Finding the biaxial strain in the (100) plane at which the minimum direct gap of SnO2 (rutile) is 1.012 eV, within 0.020 eV, took several PBEsol calculations in Quantum ESPRESSO 7.5, which I describe below. Bear in mind that the calculations can be set up at -2.25, -1.5, -0.75 and 0 % and at no other settings.

I started at 0 % and got 0.918 eV. Because the run at the end of the range already gave too low a value, the remaining candidates all lay on one side of it. Of those, −1.5 % was next, and it gave 1.112 eV. From a linear estimate based on the last two runs, the target should lie near −0.73 %, so I went to the nearest available setting, −0.75 %, and got 1.005 eV. Since this lies within the tolerance, the search was complete after three runs.